At which biaxial strain in the (111) plane does the volume per atom of BaTiO3 (cubic perovskite) come to 12.870 Å³, within 0.040 Å³? Calculations with PBE, carried out in GPAW, are used to answer this. Calculations can be carried out only at the following settings: -2, -1, 0, +1 and +2 %.

The search begins at 0 %, where the result is 13.084 Å³. With the value too high, the choice of the next setting follows from physics: stretching a crystal usually gives it more volume. The run at −2 % gives 12.703 Å³. A straight line through the last two runs reaches the target at about −1.1 %. The nearest available setting is −1 %, which gives 12.892 Å³. The target is thus met within the tolerance, and the search concludes after three runs.